Here the target is a band gap of 3.29 eV, within 0.20 eV. There are 15 crystals of space group I-4 to choose from. We work through them one at a time with WC in GPAW. Before these calculations, each crystal structure had been relaxed with r2SCAN. For each candidate we already have the mean atomic mass:

```
candidate   mean atomic mass (u)
Ga2CdS4                     54.3
Si9Pb                       46.0
Zr2SiGeO8                   34.3
MgCdSn2P4                   62.3
Cu2GePbS4                   66.9
AlAsO4                      27.7
Zr2HfTiO8                   44.7
AlGaAg2Se4                  78.5
AlPO4                       20.3
AlSbO4                      35.5
AlGaAg2S4                   55.1
AlPS4                       31.0
ZnSiPbSe4                   88.1
ZnSnPbSe4                  101.0
AlGaCdS4                    48.2
```

Earlier work on crystals of space group I-4 helps here. In those crystals, the band gap mostly falls as the mean atomic mass rises. So we pick candidates accordingly.

Our first choice is AlAsO4. The calculation gives 4.73 eV. That is too high. So we pick a crystal with a higher mean atomic mass: Si9Pb, whose mean atomic mass is 46.0 u. It gives 0.41 eV. Drawing a straight line through the last two results suggests a mean atomic mass of about 33.8 u. Next is Zr2SiGeO8, which comes nearest with 34.3 u. It returns 4.03 eV. The last two results, joined by a straight line, point to a mean atomic mass of roughly 36.7 u. Next: AlSbO4 (35.5 u), result 3.46 eV. AlSbO4 meets the target with 3.46 eV. The search took four runs.